We determine the pressure for which the volume per atom of KNbO3 (R3m) equals 12.40 Å³ within 0.02 Å³, and we do so by running r2SCAN+rVV10 calculations in VASP. We can only run the calculations at 0, 2, 4 and 6 GPa.

The search starts at 0 GPa, where the result is 12.87 Å³.

So far the result is too high. We know that pressure lowers the volume per atom. This points to 2 GPa, which yields 12.70 Å³.

From a linear estimate based on the last two runs, we expect the target near 5.5 GPa. We run at 6 GPa, the closest available setting, and obtain 12.40 Å³.

Since the value is within the tolerance, the search ends.